This search looks for a crystal with a mean nearest-neighbour distance of 1.93 Å, within 0.03 Å, among 12 crystals of space group R-3m. Each candidate is calculated separately with PBEsol as implemented in Quantum ESPRESSO 7.5.

For each candidate, the mean atomic mass is known in advance. The values are as follows.

```
candidate	mean atomic mass (u)
MgGeP2	40
NaInF2	44
Zr2Hf2VN5	66
CsZnCl3	61
NaCrS2	35
CaFe4O8	30
Sn2TeS3	77
Sr2SeS	72
Cs2O	94
CaZn3O4	38
Mg2GaNi3	49
TiNb3N4	48
```

Within crystals of space group R-3m, earlier results associate a higher mean atomic mass mostly with a larger mean nearest-neighbour distance, which guides the choice.

Starting with Zr2Hf2VN5, the calculated mean nearest-neighbour distance is 2.20 Å. This is above the target, so a crystal with a lower mean atomic mass is taken next: Mg2GaNi3, with a mean atomic mass of 49 u. It gives 2.51 Å. Against the rule of thumb, Mg2GaNi3 lies further from the target than the previous candidate. The mean atomic mass is therefore not the only factor, and the search goes on. With the value too high, the next choice is CaFe4O8, whose mean atomic mass of 30 u is lower. The calculation gives 1.92 Å. The value is within the tolerance of the target, so this is the crystal that was looked for, and three runs were needed.